Task: among 13 crystals that contain molybdenum, find one with a formation energy of -0.60 eV/atom, within 0.06 eV/atom. Each candidate is calculated in turn with PBEsol in Quantum ESPRESSO.

We already have the volume per atom of each candidate from earlier calculations. They are listed below.

```
candidate	structure	volume per atom (Å³)
WMo	Ama2	15.741
HfNb2MoN4	Pmm2	10.480
Ti3Co7Mo3	R3m	12.249
Nb2Mo2Si5Ge3	Amm2	14.407
NbMo2CN2	Pm	10.886
TaNbMo2	P4/mmm	16.258
NaLiTiMoO6	R3	10.781
Re3Mo	I4/mmm	14.795
AlMo2	I4/mmm	15.166
WMoC	Pca2_1	12.262
Mg2MoC2F	P-6m2	12.109
CuRuMo2	P4mm	13.920
ZnAlRe2Mo2	Cm	14.539
```

For crystals that contain molybdenum, those with a larger volume per atom mostly have a higher formation energy. This guides the choice. The calculation for Ti3Co7Mo3 comes first. It gives a formation energy of -0.19 eV/atom. That is too high. So a crystal with a smaller volume per atom is next: NbMo2CN2, with 10.886 Å³. It gives -0.58 eV/atom. This crystal fits. The search stops here.